Solution: a crystal among crystals that contain gallium with a set band gap

Problem: find a crystal among 16 crystals that contain gallium with a band gap of 0.723 eV, within 0.100 eV. Method: calculate the band gap with AM05 in SIESTA 5.4.2, candidate by candidate.

From earlier calculations we know the formation energy of each candidate. These values are collected below.

| candidate | structure | formation energy (eV/atom) |
|---|---|---|
| Sc2AlGa3N6 | Cm | −1.12 |
| GaBN2 | P3m1 | −0.69 |
| AlGa2As3 | Cm | −0.36 |
| GaRh5P | P4/mmm | −0.41 |
| GaPd5P | P4/mmm | −0.60 |
| GaCd3N | Pm-3m | 0.42 |
| AlGaO3 | Cm | −2.39 |
| AlGa3Sb3P | Cm | −0.17 |
| YGaN2 | P-4m2 | −0.97 |
| Ga3InAsP3 | P3m1 | −0.30 |
| Ga2CS | R3m | −0.05 |
| AlGaIn2O6 | R3 | −1.97 |
| Al2GaInSb4 | P-4m2 | −0.10 |
| Sc2GaInSe6 | P-3m1 | −0.93 |
| AlGaAu2S4 | I-4 | −0.44 |
| Al2GaInO6 | Cm | −2.27 |

The choice is guided by earlier results for crystals that contain gallium, in which a higher formation energy mostly comes with a smaller band gap. We begin with Al2GaInSb4. Its band gap comes out as 0.498 eV. This is too low, so the next candidate should have a lower formation energy: Ga3InAsP3, with −0.30 eV/atom. It gives 0.751 eV. This crystal meets the target of 0.723 eV within the tolerance, so it is the one we wanted.